Using RPBE in Quantum ESPRESSO 7.5, I calculated the band gap for one candidate at a time, to find which of 10 crystals that contain silicon reaches 4.324 eV within 0.200 eV. The crystal structures had been relaxed beforehand with PBE. The table below lists the mean atomic mass of each candidate, which was known beforehand:

```
candidate  structure  mean atomic mass (u)
Zr2HfSiO8       Cmm2                  43.1
SiO2          P3_221                  20.0
Zr3Hf5Si8         C2                  86.9
SiGeO4            Cc                  27.5
SiO2              C2                  20.0
SiO2          P3_121                  20.0
Si3SnO8         P3m1                  27.6
TiNbSiGe        Pmmm                  60.4
NiPt3Si4          Pm                  94.5
HfSiC2           R3m                  57.6
```

The search was guided by a trend seen in earlier results for crystals that contain silicon, namely that a higher mean atomic mass mostly comes with a smaller band gap.

Starting with TiNbSiGe, I obtained a band gap of 0.000 eV. As the value was too low, I moved to SiO2 (P3_221), whose mean atomic mass of 20.0 u is lower. It gave 5.955 eV. A straight line through the last two results puts the target at a mean atomic mass of about 31.1 u. Of the candidates left, Si3SnO8 comes nearest, at 27.6 u, and it gave 3.150 eV. From a linear estimate through the last two results, a mean atomic mass of about 24.4 u would be needed. The nearest candidate left was SiGeO4, at 27.5 u, giving 4.276 eV. The search can stop here, as this crystal matches the target value, 4.324 eV.